For AgCl (rock salt), the pressure is varied until the lattice parameter a is 5.356 Å within 0.008 Å. Each run is a PBEsol calculation in VASP. Runs are possible only at 0, 1.5, 3 and 6 GPa.

The first run, at 1.5 GPa, gives 5.400 Å. Next run: 3 GPa, chosen because the value is too high and pressure usually shortens the lattice parameters. It gives 5.361 Å. This is within the tolerance, so the search ends.